# Locating a target minimum direct gap among films that contain boron

One candidate at a time, the minimum direct gap of 13 films that contain boron is calculated with r2SCAN in GPAW 26.7.0 until one lies within 0.1 eV of 1.8 eV.

Listed below is the mean nearest-neighbour distance of every candidate, as obtained in earlier calculations.

```
candidate,crystal structure,film,mean nearest-neighbour distance (Å)
Ga2BAs3(11-20),P3m1,5.8 Å,2.249
TlBS3(010),P2_1/c,11.8 Å,2.158
BN(110),zinc blende,6.4 Å,1.506
ZrBN2Cl(100),I-4m2,5.9 Å,1.741
NaBF4(001),Cmcm,6.9 Å,1.544
B6P(0001),R-3m,7.9 Å,1.725
B3AsP2(11-20),P3m1,9.8 Å,1.949
BSb(110),zinc blende,7.4 Å,2.225
GaB2As3(100),Imm2,5.4 Å,2.120
Al2BAsP2(100),Imm2,3.7 Å,2.059
BSi2As(110),I-42d,3.6 Å,1.993
BP(110),zinc blende,16.0 Å,1.944
BAs(110),zinc blende,11.8 Å,2.045
```

For films that contain boron, earlier results point to a link: a larger mean nearest-neighbour distance usually comes with a smaller minimum direct gap. The search uses this as a guide.

Starting with NaBF4(001), the calculation gives 9.0 eV.

Too high. Next comes Ga2BAs3(11-20), whose mean nearest-neighbour distance is larger, at 2.249 Å, and its result is 0.4 eV.

From a linear estimate through the last two results, the target lies near a mean nearest-neighbour distance of 2.134 Å. The closest remaining candidate is GaB2As3(100), at 2.120 Å, which gives 0.6 eV.

With the result too low, BSi2As(110) is chosen for its smaller mean nearest-neighbour distance of 1.993 Å. It yields 0.7 eV.

Since the result is below the target, the next candidate has a smaller mean nearest-neighbour distance. The choice is BP(110) (1.944 Å), which gives 1.7 eV.

Here the search stops, since this crystal meets the target within the tolerance.